Which of the crystals of three elements has the required minimum direct gap

The aim is to find, among 14 crystals of three elements, one with a minimum direct gap of 2.3 eV to within 0.1 eV. Each candidate was calculated in turn with HSEsol in VASP 6.6.1. Relaxation of the structures had been done with PBE ahead of these runs.

For all candidates the mean atomic mass is already available:

| candidate | structure | mean atomic mass (u) |
|---|---|---|
| Ge2Sb2Se5 | Cm | 87.1 |
| Si2SnO6 | C2 | 30.1 |
| HfTi3O8 | Pmmm | 37.5 |
| YAlN2 | R-3m | 36.0 |
| KYS2 | R-3m | 48.0 |
| Zn2SeS | P-4m2 | 60.4 |
| TaVO5 | C2/m | 44.6 |
| Bi2SeO2 | I4/mmm | 105.8 |
| SnPbF4 | P2_1 | 67.0 |
| MgMn2Te3 | P-3m1 | 86.2 |
| TiGe3O8 | C2/m | 32.8 |
| CsRbAu2 | Heusler | 153.1 |
| TiGeO3 | Amm2 | 33.7 |
| Ba2HfS4 | I4/mmm | 83.1 |

Going by earlier results for crystals of three elements, candidates with a higher mean atomic mass should mostly have a smaller minimum direct gap, so the choice is made on that basis. Starting with Si2SnO6, we obtain 5.2 eV. Above the target, hence a higher mean atomic mass: Ge2Sb2Se5, with 87.1 u, gives 0.3 eV. A linear estimate from the last two points suggests a mean atomic mass near 63.8 u. The closest remaining candidate is SnPbF4, at 67.0 u, giving 4.6 eV. The last two results, taken on a straight line, point to a mean atomic mass near 77.8 u. Next is Ba2HfS4, closest at 83.1 u. It gives 1.7 eV. No crystal was found. On the evidence gathered and the rule steering the search, the mean atomic mass ought to lie between 67.0 u and 83.1 u, and no untried candidate has a mean atomic mass in that range. The best result was Ba2HfS4's, at 1.7 eV.